## Finding the strain along [1-100] under uniaxial stress that gives YAlO3 (R32) a chosen band gap

The question is at which strain along [1-100] under uniaxial stress the band gap of YAlO3 (R32) reaches 4.17 eV, within 0.01 eV. Calculations with WC in Quantum ESPRESSO 7.5 answer it. These calculations start from structures relaxed with PBEsol. Each run must use one of the settings -1.2, 0, +1.2 and +2.4 %.

Starting at 0 % gives a value of 4.13 eV.

The value is too low. One run gives no direction. The second run, at −1.2 %, yields 4.19 eV.

No available setting meets the target of 4.17 eV. The two neighbouring settings −1.2 % and 0 % bracket it. Both results fall outside the tolerance. The nearest is −1.2 %, which gives 4.19 eV. Linear interpolation puts the target near −0.8 %.